The aim here is a lattice parameter a of 4.6761 Å for ZrTi2 (P6/mmm), to within 0.0010 Å, by adjusting the share of Zr replaced by Y. Each trial is a calculation with PBEsol in VASP. The calculations can only be carried out at a fixed set of settings, namely 0, 8.33, 16.67 and 25 %.

The first run, at 16.67 %, gives 4.6681 Å.

Since the result lies below the target and one run says nothing about the trend, a second run follows at 25 %. The result is 4.6757 Å. The value now falls within the accepted range around the target, so the search is complete after two runs.